This workflow searches 10 crystals that contain cobalt for one whose mean nearest-neighbour distance equals 2.3977 Å to within 0.0200 Å, calculating candidates one after another with LDA in CP2K.

Each candidate's mean atomic mass is already known and serves as a guide. The values are listed below.

```
candidate,structure,mean atomic mass (u)
Co2Sb2PS,Pm,71
CoSi,rock salt,44
Co2IN,P3m1,65
FeCo,Cmmm,57
Co2Ni2SiGe3,Pm,60
Co4Si3Ge,Pm,49
MnCoTe,half-Heusler,80
AlCoO3,R-3,27
ZrCoP,half-Heusler,60
CoSi,P6_3/mmc,44
```

Since, among crystals that contain cobalt, the mean nearest-neighbour distance has mostly been larger where the mean atomic mass is higher, the workflow takes this into account when choosing the next candidate. The search starts with ZrCoP, and the calculation gives 2.4239 Å. This is too high, so the next candidate should have a lower mean atomic mass. The choice is FeCo, whose mean atomic mass is 57 u, and it gives 2.3916 Å. With this value the crystal meets the requirement, and no further candidates need to be calculated.